The search is for one of 16 crystals of three elements with a shear modulus of 35.00 GPa, give or take 2.00 GPa. Each candidate is calculated in turn with SevenNet-l3i5 in SevenNet. From previous calculations, the candidates have these values of mean nearest-neighbour distance:

| candidate | mean nearest-neighbour distance (Å) |
|---|---|
| Pb2SeS (R-3m) | 3.0387 |
| Ta2CuPt (P4/mmm) | 2.7029 |
| MnCrAs2 (Pmc2_1) | 2.3871 |
| Eu3Te2S (P-3m1) | 3.1413 |
| Eu2TeSe (R-3m) | 3.1528 |
| Ga3AsP2 (P3m1) | 2.3956 |
| PdPt2Si3 (P4mm) | 2.4770 |
| Zr6P5C (C2/m) | 2.4757 |
| Al2Co9Ge (P-3m1) | 2.5185 |
| TiSiC2 (R3m) | 1.9458 |
| Cs2RbBr3 (I4/mmm) | 3.5843 |
| Al2NiCu2 (R3m) | 2.5255 |
| Hf4ZnPt (C2/m) | 2.8974 |
| Co2PtIr (I-4m2) | 2.6417 |
| K3TlCl4 (Pm-3m) | 3.2210 |
| Al2Hg3S6 (R3) | 2.3566 |

Past results for crystals of three elements point the way, since a larger mean nearest-neighbour distance in these crystals has mostly come with a lower shear modulus.

Our first calculation, for K3TlCl4, gives 8.56 GPa. That falls short of the target, which points to a smaller mean nearest-neighbour distance. The choice is Ta2CuPt, with a mean nearest-neighbour distance of 2.7029 Å, and it comes out at 35.58 GPa. This crystal fits the target of 35.00 GPa, and the search ends here.